### Screening of films with (11-20) faces that contain phosphorus for a target ionisation energy

The task is to find which of 11 films with (11-20) faces that contain phosphorus has an ionisation energy of 5.900 eV, within 0.030 eV. Single-candidate runs with PBEsol in the unnamed plane-wave code are used.

The candidates and their band gap, taken from earlier calculations:

```
candidate         crystal structure    film  band gap (eV)
BaAgP(11-20)               P6_3/mmc   4.4 Å            0.9
Ga2PN(11-20)                   P3m1   5.3 Å            1.0
AlP(11-20)                 wurtzite  17.4 Å            1.7
Al2GaP3(11-20)                 P3m1   3.9 Å            2.0
GaInP2(11-20)                  P3m1   8.0 Å            1.6
Ga5As3P2(11-20)                 R3m   5.9 Å            0.2
Ga2AsP(11-20)                  P3m1   5.9 Å            0.9
Al2InAsP2(11-20)               P3m1   8.0 Å            1.3
Al4SbAsP2(11-20)                R3m   4.0 Å            1.9
Al4GaAsP4(11-20)                R3m   5.8 Å            0.3
In5As3P2(11-20)                 R3m   8.5 Å            1.0
```

Among films with (11-20) faces that contain phosphorus, a larger band gap mostly goes with a higher ionisation energy, according to earlier results. The choice of the next candidate follows this trend.

The search begins with In5As3P2(11-20), for which the calculated ionisation energy is 5.041 eV.

Too low. Moving to a larger band gap, AlP(11-20) (1.7 eV) is calculated next and gives 5.689 eV.

By a linear estimate, the target corresponds to a band gap of roughly 1.9 eV. Of those left, Al4SbAsP2(11-20), at 1.9 eV, is the closest and yields 5.690 eV.

The value is below the target. The next candidate, Al2GaP3(11-20), has a larger band gap (2.0 eV) and gives 5.897 eV.

This meets the target within the tolerance, and the search among the crystals ends here.